The task is to determine the biaxial strain in the (0001) plane that brings the volume per atom of Si4SnC (P3m1) to 18.61 Å³ ± 0.04 Å³, by calculations with PBEsol in GPAW 26.7.0. Calculations are available only at -1.6, -0.8, 0, +0.8 and +1.6 %.

Run one is made at 0 % and gives 18.41 Å³. So far the result is too low. It is known that stretching a crystal usually gives it more volume. The search therefore moves to +0.8 %, which gives 18.62 Å³. This meets the tolerance. The search is complete.